Using HSE06 in the unnamed code, we searched for the share of Fe replaced by Co at which Fe (fcc) has a lattice parameter a of 3.7141 Å, within 0.0004 Å. Only 0, 3.7, 6.25 and 12.5 % are available as settings for the runs.

The run at 6.25 % gives 3.6995 Å.

The value is too low, and one run does not show which way to go. A run at 0 % gives 3.7141 Å.

This meets the target within the tolerance. The search required two runs.